We search 10 crystals that contain sulfur for a mean nearest-neighbour distance of 2.9703 Å, within 0.0200 Å, calculating one candidate after another with HSE06 as implemented in the unnamed code.

The mean atomic mass is already known for each candidate and is listed below.

| candidate | mean atomic mass (u) |
|---|---|
| LiIn2BiSeS (Imm2) | 92.8 |
| Al2Au2SeS3 (C2) | 77.9 |
| Ga2CuPSeS (C222_1) | 57.5 |
| Al2AgAuS4 (I-4) | 60.9 |
| InAgSeS (R3m) | 83.4 |
| Pb5SeS4 (C2/m) | 124.3 |
| ZnAg2SnSe3S (Cm) | 83.6 |
| Bi2SO2 (I4/mmm) | 96.4 |
| Ag2GeTeS2 (Imm2) | 80.0 |
| CdAg2GeSe2S2 (Fmm2) | 77.9 |

Among crystals that contain sulfur, earlier results indicate that the mean atomic mass and the mean nearest-neighbour distance tend to rise together. This is used to guide the choice.

We begin with Ag2GeTeS2, whose mean nearest-neighbour distance comes out as 2.3914 Å. The last result is too low, which points to a crystal with a higher mean atomic mass. For Pb5SeS4, with 124.3 u, we get 2.9820 Å. This crystal fits the target of 2.9703 Å, which ends the search.